**The biaxial strain in the (11-20) plane required for a chosen density in W3Mo (R-3m)**

In this exercise, the biaxial strain in the (11-20) plane is varied until the density of W3Mo (R-3m) equals 16.042 g/cm³ within 0.030 g/cm³. The values are calculated with PBE using VASP. Only the settings 0, +1.2, +2.4 and +3.6 % may be used for runs. Intermediate values are not accessible.

A first calculation at 0 % gives a value of 16.718 g/cm³. Because stretching a crystal usually lowers its density, a result that is too high tells us on which side of the current setting to look. The next run uses +1.2 % and yields 16.486 g/cm³. Drawing a straight line through the two most recent points, we expect the target at roughly +3.5 %. The closest setting we can use is +3.6 %. It gives 16.053 g/cm³. This value is close enough to 16.042 g/cm³, and the search is complete after three runs.